It is to be determined at which pressure a density of 5.713 g/cm³ ± 0.030 g/cm³ is obtained for Sc2Sn2O7 (Fd-3m). PBE calculations are run in VASP for this. Runs may be carried out at 0, 3, 6 and 12 GPa, and at no other settings.

At 6 GPa, a value of 5.652 g/cm³ is found in the first run.

Because pressure raises the density, a value that is too low indicates on which side the next setting should lie. The setting 12 GPa was taken and yielded 5.819 g/cm³.

The search ends without a setting inside the tolerance. Of the two neighbouring settings 6 GPa and 12 GPa, whose results enclose the target of 5.713 g/cm³, the closer one is 6 GPa, at 5.652 g/cm³. Linear interpolation between them places 5.713 g/cm³ at about 8.2 GPa.